The task is to find, among 12 crystals of four elements, one with a minimum direct gap of 1.676 eV, within 0.200 eV. Candidates are calculated one after another with PBE0@PBE in GPAW 26.7.0. The crystal structures used here had been relaxed beforehand with PBEsol.

Each candidate is listed with its mean atomic mass, which is known beforehand.

| candidate | structure | mean atomic mass (u) |
|---|---|---|
| Ba2CaTeO6 | Fm-3m | 53.83 |
| YGa4InN6 | P3m1 | 47.22 |
| NaTlSb2Se4 | C2/m | 98.35 |
| LaTaSi2O8 | I-4m2 | 42.00 |
| LiMg14BiO16 | P4/mmm | 25.38 |
| BaSrSb4O12 | P2/m | 50.22 |
| LaLuAl2O6 | Fm-3m | 46.38 |
| SrLi2SiO4 | P3_121 | 24.20 |
| Ag2HgGeS4 | I-4 | 77.15 |
| Cs2GeSnCl6 | P4/m | 66.99 |
| Al2GaInN4 | P-42m | 36.82 |
| Mg2Zn4Te3S3 | P3m1 | 65.76 |

For crystals of four elements, earlier results suggest that the minimum direct gap is mostly smaller where the mean atomic mass is higher. We use this as a guide.

Al2GaInN4 is the first candidate. Its result is 3.719 eV. This is too high, so we move to a crystal with a higher mean atomic mass: Ba2CaTeO6, with 53.83 u. It gives 5.843 eV. Ba2CaTeO6 does not follow the rule of thumb, since its result lies further from the target. So the mean atomic mass is not all that counts, and the search continues. Because the last result is too high, the next choice is NaTlSb2Se4, a crystal with a higher mean atomic mass (98.35 u). It gives 1.571 eV. The result is within the tolerance, so this is the crystal we were looking for.